For 10 crystals that contain sulfur, the question is which one has an effective hole mass of 0.12 mₑ, give or take 0.02 mₑ. The effective hole mass of each candidate is calculated in turn with TASK in GPAW 26.7.0. For the crystal structures, a prior relaxation with PBEsol was used.

For each candidate, the minimum direct gap is already known from earlier calculations:

```
candidate,minimum direct gap (eV)
MgS (rock salt),6.54
Pb2SeS (P3m1),2.18
AgHS (Pmc2_1),2.48
MgCd2SeS2 (Imm2),3.24
CdHg2Te2S (Imm2),0.48
KInS2 (R-3m),3.57
KLaS2 (R-3m),4.21
Ga2AgAuS4 (P222_1),1.54
MgCdSeS (P3m1),3.35
Cd4TeSe2S (P3m1),1.39
```

Within crystals that contain sulfur, earlier results point to a larger effective hole mass for those with a larger minimum direct gap, in most cases. This serves as a guide in the search. Starting with Cd4TeSe2S, the calculation gives 0.38 mₑ. Too high. The search turns to CdHg2Te2S, whose minimum direct gap of 0.48 eV is smaller, and finds 0.13 mₑ. Here the search is complete. This is the crystal that matches 0.12 mₑ.